## Selection of a crystal with a target volume per atom from crystals of space group Cm

The question is which of 11 crystals of space group Cm has a volume per atom of 14.29 Å³, within 0.90 Å³. Candidates were calculated one after another with PET-OMat-S using UPET.

The following table gives the known mean atomic mass of every candidate.

| candidate | mean atomic mass (u) |
|---|---|
| SiSnPb8 | 180.44 |
| ScAlIn2N4 | 44.70 |
| AlGa3In2N6 | 45.82 |
| W3Si5Ge | 84.95 |
| AlGaIn2SbAs3 | 84.11 |
| Mg2CdHgTe4 | 109.00 |
| AlIn6As5N2 | 79.89 |
| Si3GeSn2 | 65.72 |
| Y2In3BAs6 | 81.88 |
| GaIn4Sb5 | 113.78 |
| Cd5PbS6 | 80.13 |

Among crystals of space group Cm, a higher mean atomic mass has been found in earlier results to go mostly with a larger volume per atom, and the choice of candidates was guided accordingly. The first candidate is SiSnPb8, whose volume per atom was calculated as 40.02 Å³. As the value exceeded the target, AlIn6As5N2, whose mean atomic mass is lower at 79.89 u, was calculated next and gave 24.16 Å³. This result is too high, so a candidate with a lower mean atomic mass was taken next: ScAlIn2N4, with a mean atomic mass of 44.70 u. It gave 14.24 Å³. The result matches the target of 14.29 Å³, and the search among the crystals was ended.